The aim here is to find the pressure for which Ga2Se3 (P6_122) has a lattice parameter c of 18.43 Å, to within 0.06 Å. Calculations were carried out with the unnamed code at the PBEsol level. Runs are available at 0, 1.5, 3, 4.5 and 6 GPa and at no other settings.

We began at 0 GPa, which yields 19.16 Å. The current value is too high. As pressure usually shortens the lattice parameters, the appropriate next setting is 3 GPa, and this yields 18.42 Å. With the target of 18.43 Å now matched within the tolerance, the search ends after two runs. An interpolation of the results places the exact target of 18.43 Å at about 2.96 GPa.